## Tuning the volume per atom of GeSnPb6 (P-42m) by biaxial strain in the (001) plane

The aim is the biaxial strain in the (001) plane at which GeSnPb6 (P-42m) has a volume per atom of 40.7 Å³, within 0.1 Å³. Runs with PBE in the unnamed code are used to find it. Runs are available only at -0.75, 0, +0.75 and +1.5 %.

The first run, at 0 %, gives 40.3 Å³.

It is known that stretching a crystal usually gives it more volume. The value so far being too low, +0.75 % was chosen next and gave 40.5 Å³.

A straight line through the last two runs reaches the target at about +1.50 %. The nearest available setting, +1.5 %, gives 40.7 Å³.

The value is close enough to the target, so no further run is needed. The search took three runs.